**The ionisation energy of films that contain tellurium: selection of a crystal with the wanted value**

The search covers 12 films that contain tellurium, with a target ionisation energy of 5.01 eV and a tolerance of 0.06 eV. Calculations are made with PBE0@PBE in GPAW 26.7.0, one candidate at a time. All structures had been relaxed with PBE before the values were calculated. From previous calculations, the band gap is available for each candidate. These values are given below.

| candidate | crystal structure | film | band gap (eV) |
|---|---|---|---|
| GeTe(11-20) | R3m | 12.7 Å | 1.624 |
| MgCdTe2(11-20) | R3m | 13.9 Å | 3.030 |
| Tl2CdSnTe4(100) | I-42m | 4.3 Å | 1.873 |
| RuTe2(001) | Pa-3 | 9.7 Å | 1.733 |
| SnPbTeS(11-20) | R3m | 6.6 Å | 1.423 |
| Cd2TeSe(11-20) | P3m1 | 4.5 Å | 3.594 |
| CdGe2Te3(11-20) | – | 13 Å, Cd at the surface | 1.489 |
| Na2Te(010) | Pnma | 9.6 Å | 3.023 |
| Cd3TeSeS(100) | Imm2 | 6.6 Å | 2.644 |
| Ba4In2Te2S5(100) | P4/mbm | 8.5 Å | 3.658 |
| KNaTe(001) | Pnma | 14.1 Å | 3.193 |
| BeCdTeSe(11-20) | P3m1 | 6.2 Å | 3.429 |

Earlier results for films that contain tellurium show that those with a larger band gap mostly have a higher ionisation energy. This is used to guide the choice of candidates.

The first candidate is Cd3TeSeS(100), with an ionisation energy of 6.28 eV.

The result is too high. CdGe2Te3(11-20), whose band gap is smaller at 1.489 eV, follows and gives 5.30 eV.

Since the value is too high, SnPbTeS(11-20) is calculated next for its smaller band gap of 1.423 eV. The result is 5.03 eV.

This matches 5.01 eV within the tolerance, so the search is concluded with this crystal.